What we want is the share of Ge replaced by Si at which ZrCo6Ge6 (P6/mmm) has a mean nearest-neighbour distance of 2.4054 Å, give or take 0.0040 Å. To find it, we run LDA calculations in Quantum ESPRESSO. Our options for the calculation are 0, 33.3, 66.7, 83.3 and 100 %. Any answer has to be one of these.

At 83.3 %, the first calculation comes out at 2.3380 Å.

This falls short of the target. One result alone doesn't tell us which way to go, so a second run at 100 % follows and gives 2.3315 Å.

We stepped away from the target there. On the other side, at 66.7 %, the result is 2.3426 Å.

The last step helped, but only partly, so we push on to 0 % and get 2.4037 Å.

Close enough to 2.4054 Å, and the search ends after four runs.